## Biaxial strain in the (001) plane at which CoSi2 (fluorite) attains the wanted mean nearest-neighbour distance

The biaxial strain in the (001) plane at which the mean nearest-neighbour distance of CoSi2 (fluorite) reaches 2.282 Å within 0.001 Å is sought. It is determined by AM05 calculations with SIESTA. Results can be obtained at -4.5, -3, -1.5 and 0 % and at no intermediate or additional settings.

The first run, at 0 %, gives 2.300 Å. It is known that stretching a crystal usually moves its atoms apart. With the current value too high, -1.5 % was therefore chosen next, and 2.291 Å was obtained.

Linear estimation from the last two runs gives about -3.0 %. The run is made at -3 %, the closest available, with the result 2.285 Å. The last step went the right way but not far enough, so -4.5 % is tried next. It gives 2.282 Å. This result lies within the tolerance of the target value, so no further runs were made.